We want to know the strain along [010] under uniaxial stress for which the volume per atom of Ni3Sn4 (C2/m) comes to 18.293 Å³ within 0.006 Å³. Calculations with PBE, carried out in VASP, will tell us. For this task, the runs have been set up at -1, -0.5, 0, +0.5 and +1 % and at no other settings.

The first calculation, at 0 %, yields 18.349 Å³. Since the value is too high and stretching a crystal usually gives it more volume, there is no need to test settings on the other side. The next run, at -1 %, produces 18.295 Å³. This result is within the tolerance, which completes the search.